ZrRuAs (P-62m): choosing the strain along [1-100] under uniaxial stress to reach a given mean nearest-neighbour distance

This section determines the strain along [1-100] under uniaxial stress at which ZrRuAs (P-62m) has a mean nearest-neighbour distance of 2.5851 Å, to within 0.0010 Å, using PBEsol calculations in the unnamed code. Only a fixed set of settings could be run, namely -2, -1, 0, +1 and +2 %.

The first run, at +1 %, gave 2.5924 Å.

The last result was too high, and because stretching a crystal usually moves its atoms apart, the following run used -1 %. It returned 2.5853 Å. Since this value lies within the tolerance, no further runs were needed, and the search took two runs in total.